### Tuning the volume per atom of Ga2CdO4 (spinel) through the strain along [110] under uniaxial stress

The aim of this part of the work was to locate the strain along [110] under uniaxial stress for which the volume per atom of Ga2CdO4 (spinel) equals 12.249 Å³ within a tolerance of 0.008 Å³. The calculations were carried out with GFN1-xTB in tblite 0.8.0. Since runs are possible only at -2, -1, 0, +1 and +2 %, the answer is restricted to these values.

An initial calculation at +2 % yields 12.364 Å³. It is known that stretching a crystal usually gives it more volume. As the current result was too high, this pointed to 0 % as the next setting, and the run there gave 12.286 Å³. A straight line through the last two results reaches the target at about -0.9 %. The nearest available setting is -1 %, which gives 12.247 Å³. This is close enough to the target of 12.249 Å³ to fall within the tolerance, which ended the search.

For completeness, every run discussed in this section is collected in the following table, arranged in the order in which it was carried out.

```
strain (%)  volume per atom (Å³)
2                         12.364
0                         12.286
-1                        12.247
```